Screening crystals that contain hafnium for a target band gap

The band gap is to be calculated, candidate by candidate, for 10 crystals that contain hafnium until one matches 3.582 eV within 0.100 eV. All runs use PBEsol in GPAW 26.7.0. Prior relaxation of the structures used PBE.

For all candidates, the mean atomic mass is available beforehand:

```
candidate      structure  mean atomic mass (u)
HfIrRu2O8           Pmmm                  58.4
Sr2ZrHfO6           Pmna                  54.1
HfGeO4            I4_1/a                  52.5
Zr2HfTiSe8         I-42m                  86.7
SrHfTiPbO6           I-4                  61.7
HfSn3O8             P2/m                  55.2
HfTi2MoSi4          Pmm2                  60.3
Hf3SnS8            P-4m2                  75.9
NaLaHf2O6          Fm-3m                  61.5
Hf4SiGeSn2O16       Pmmm                  54.5
```

Among crystals that contain hafnium, previous calculations indicate that those with a higher mean atomic mass tend to have a smaller band gap. The search uses this trend.

First, SrHfTiPbO6 is calculated, yielding 2.423 eV. This is too low, so a crystal with a lower mean atomic mass follows: Sr2ZrHfO6, with 54.1 u. It gives 3.581 eV. This crystal meets the target of 3.582 eV within the tolerance, so the search stops here.